Screening crystals of space group I-4 that contain oxygen for a given minimum direct gap

Which of 14 crystals of space group I-4 that contain oxygen has a minimum direct gap of 4.05 eV, within 0.30 eV? We calculate the minimum direct gap for one candidate at a time with GLLB-SC in GPAW. The geometries were taken from an earlier relaxation carried out with PBEsol. We already know the mean atomic mass of each candidate, collected in the table below.

\begin{tabular}{lr}
\hline
candidate & mean atomic mass (u) \\
\hline
MgSO4 & 20.1 \\
Y2WSiO8 & 43.1 \\
BeSO4 & 17.5 \\
AlBiO4 & 50.0 \\
SiGeO4 & 27.5 \\
K2BaGeO4 & 44.0 \\
ZrHfSi2O8 & 37.8 \\
Hf2SiGeO8 & 48.8 \\
ZrHfGe2O8 & 45.2 \\
SiPbO4 & 49.9 \\
GaPO4 & 27.4 \\
CdSO4 & 34.7 \\
AlPO4 & 20.3 \\
BPO4 & 17.6 \\
\hline
\end{tabular}

Looking at earlier results for crystals of space group I-4 that contain oxygen, a higher mean atomic mass usually comes with a smaller minimum direct gap. The search makes use of this.

First up is Y2WSiO8, which gives 5.12 eV. With the result above the target, we try Hf2SiGeO8, whose mean atomic mass of 48.8 u is higher. Its result is 7.56 eV. Here the trend fails: Hf2SiGeO8 lands further from the target, so factors other than the mean atomic mass must play a part. The search goes on. Since the result is above the target, the next candidate should have a higher mean atomic mass. We pick AlBiO4 (50.0 u), which gives 4.07 eV. That settles it: this is the crystal the search set out to find.